### Finding the biaxial strain in the (001) plane that gives Ti2PdIrSi4 (Pm) the wanted volume per atom

To find out which biaxial strain in the (001) plane brought the volume per atom of Ti2PdIrSi4 (Pm) to 14.643 Å³ (within 0.020 Å³), I did a series of calculations in VASP 6.6.1 with r2SCAN. The calculations could only be run at -3, -1.5, 0, +1.5 and +3 %.

The first run, at 0 %, gave 14.526 Å³. Since stretching a crystal usually gives it more volume and the current value was too low, the next run went to +3 %. That run gave 14.773 Å³. The last two runs, joined by a straight line, pointed to about +1.4 %. The closest setting I could use was +1.5 %, and it gave 14.643 Å³. The result was within the tolerance, which ended the search after three runs.